Which of 10 crystals that contain aluminium has a mean nearest-neighbour distance of 2.6505 Å, to within 0.0300 Å? To answer this, the mean nearest-neighbour distance is calculated candidate by candidate with SCAN, using VASP.

To guide the search, we use the mean atomic mass, which is known for each candidate and is shown below.

| candidate | structure | mean atomic mass (u) |
|---|---|---|
| AlSbAsN | P3m1 | 59.42 |
| KAlSiO4 | P6_3 | 22.59 |
| TiAl5Rh | P4/mmm | 40.81 |
| AlN | rock salt | 20.49 |
| TiAl | R-3m | 37.42 |
| Hf2Al3Ni | R-3m | 82.77 |
| Sc3Al3Ga2Ru | P-62m | 50.70 |
| Hf2Al3Pd | R-3m | 90.72 |
| SrZrAl2O6 | I-42m | 32.88 |
| Al2Pt | antifluorite | 83.01 |

The choice of candidate follows a trend seen in earlier results for crystals that contain aluminium: where the mean atomic mass is higher, the mean nearest-neighbour distance is mostly larger as well.

1. The first candidate is KAlSiO4, for which the mean nearest-neighbour distance comes out as 1.8237 Å.
2. Since the result lies below the target, we turn to a crystal with a higher mean atomic mass, namely Hf2Al3Ni at 82.77 u. It gives 2.6585 Å.

This lies within the tolerance around the target of 2.6505 Å, so this crystal is the one sought, found after two runs.